Objective: the biaxial strain in its plane at which GeSnPCl (single layer) has a minimum direct gap of 1.35 eV, to within 0.01 eV. Method: rev-vdW-DF2 as implemented in CP2K. Calculations are available only at the following settings: 0, +0.75, +1.5 and +2.25 %.

The first run, at +0.75 %, gives 1.43 eV.

Since the value is too high and its dependence on the setting is unknown, a second point at +1.5 % is calculated: 1.35 eV.

This agrees with the target within the tolerance. The search ends after two runs.